### Search of crystals that contain gallium for a specified value of Fermi velocity

The aim is to identify which of 12 crystals that contain gallium has a Fermi velocity of 7.996 ×10⁵ m/s, within 0.200 ×10⁵ m/s. The Fermi velocity is calculated for one candidate at a time, using rev-vdW-DF2 in CP2K 2026.2.

For all candidates, the mean nearest-neighbour distance has already been calculated. The values are collected below.

\begin{tabular}{lr}
\hline
candidate & mean nearest-neighbour distance (Å) \\
\hline
GaSe (NiAs type) & 2.788 \\
Ca2GaGe (Amm2) & 2.889 \\
ScGaPd2 (Heusler) & 2.753 \\
GaRu (CsCl type) & 2.622 \\
GaPd (CsCl type) & 2.691 \\
Ca2GaSn (Amm2) & 3.018 \\
Li2GaRh (F-43m) & 2.591 \\
BaGa2 (P6/mmm) & 2.916 \\
GaInSbN (Pmm2) & 2.250 \\
GaIr3 (Cu3Au type) & 2.733 \\
Li2GaPd (F-43m) & 2.633 \\
Li2GaIr (F-43m) & 2.589 \\
\hline
\end{tabular}

For crystals that contain gallium, previous results indicate that the Fermi velocity is mostly lower where the mean nearest-neighbour distance is larger. The next candidate is chosen on this basis.

For Li2GaPd, the first crystal considered, the calculation gives 8.495 ×10⁵ m/s.

As the result is too high, a candidate with a larger mean nearest-neighbour distance is taken next. For GaPd (2.691 Å), the calculation gives 8.975 ×10⁵ m/s.

The result for GaPd moved away from the target, contrary to the rule of thumb, which shows that the mean nearest-neighbour distance is not the only factor. The search continues. Being above the target, this result points to a crystal with a larger mean nearest-neighbour distance. GaSe, whose mean nearest-neighbour distance is 2.788 Å, gives 7.977 ×10⁵ m/s.

With this result the search is complete after three runs. The crystal matches 7.996 ×10⁵ m/s within the tolerance.